# The volume per atom of crystals that contain lutetium and the search for a match

Among 12 crystals that contain lutetium, we seek one whose volume per atom is 11.4 Å³, within 0.4 Å³. Calculations with PBEsol in VASP 6.6.1 check the candidates one at a time. Here are the candidates with their mean atomic mass, which is already known.

```
candidate    structure  mean atomic mass (u)
LuBS3             R-3c                 56.39
LuYGa2O6          Imm2                 49.93
LuYF6            Fm-3m                 47.23
LuTaO4         P-42_1m                 69.99
LuPd2Si2        I4/mmm                 88.80
LuY2ScO6            R3                 49.37
La3Lu4YO12          Pm                 69.88
Lu3Al4InO12         R3                 46.98
LuGaO3             R3m                 58.54
Lu2CoRu5B4        Cmmm                 79.79
LuZrTaV           Pmm2                124.52
LuYNi2Sb2        P-4m2                104.13
```

Among crystals that contain lutetium, a higher mean atomic mass mostly goes with a larger volume per atom, according to earlier results. The search uses this to pick the next candidate.

First up is Lu3Al4InO12, with a volume per atom of 10.1 Å³. Too low. LuBS3 has a higher mean atomic mass, namely 56.39 u, so it comes next. It gives 20.4 Å³. A linear estimate puts the ideal mean atomic mass at about 48.17 u. Among those left, LuYF6 is nearest with 47.23 u. It gives 19.9 Å³. The search ends here without a match. Going by the results so far and the rule behind the search, the wanted crystal should have a mean atomic mass between 46.98 u and 47.23 u. None of the untried candidates falls in that range. The closest result came from Lu3Al4InO12, at 10.1 Å³.